Which of 11 crystals that contain selenium has a band gap of 0.649 eV, within 0.080 eV? We calculate the band gap with PBEsol+D3 in GPAW, one candidate at a time.

Each candidate's formation energy has been calculated before. The values are listed below.

| candidate | structure | formation energy (eV/atom) |
|---|---|---|
| Al4Se3S | P3m1 | -0.72 |
| SiSe2 | CdI2 type | -0.38 |
| Ga4Se3S | P3m1 | -0.60 |
| LiSe2ClO2 | Imm2 | 0.18 |
| Ba4SeS3 | Pm-3m | -2.15 |
| GaAgSeS | I2_12_12_1 | -0.51 |
| Mg3ZnSe2S2 | Cmm2 | -1.19 |
| In4Se3S | P3m1 | -0.52 |
| KAuSeO6 | P312 | -0.64 |
| Ga2TeSe | R3m | -0.42 |
| Mg3ZnSe4 | P-43m | -1.06 |

In crystals that contain selenium, formation energy and band gap mostly move in opposite directions: a higher formation energy goes with a smaller band gap. Earlier results show this, and we use it here. We start with Ga2TeSe. The result is 0.245 eV. Since the result is too low, we choose a crystal with a lower formation energy. This is Al4Se3S, at -0.72 eV/atom. Its result is 0.974 eV. From a straight line through the two most recent points, a formation energy of about -0.59 eV/atom is expected to meet the target. Among those left, Ga4Se3S (-0.60 eV/atom) is nearest, and its result is 0.941 eV. Since the result is too high, we choose a crystal with a higher formation energy. This is GaAgSeS, at -0.51 eV/atom. Its result is 0.643 eV. So the search ends with this crystal, close enough to 0.649 eV.